**Which biaxial strain in the (001) plane gives ZnSe (rock salt) the wanted density**

The question for ZnSe (rock salt) is which biaxial strain in the (001) plane gives a density of 6.30 g/cm³ within 0.01 g/cm³. Runs with HSE03 in the unnamed code settle it. Only the settings 0, +1, +2 and +3 % can be computed, and the search is restricted to them.

The first run, at +3 %, gives 6.08 g/cm³. So far the result is too low. It is known that stretching a crystal usually lowers its density. This points to +1 % as the next setting, which yields 6.23 g/cm³. From the last two runs, a linear estimate gives +0.1 %. At 0 %, the closest available setting, the result is 6.30 g/cm³. With this, the target is met and the search is complete.

Below, the runs described above are listed in the sequence in which they were made.

```
strain (%)  density (g/cm³)
3                      6.08
1                      6.23
0                      6.30
```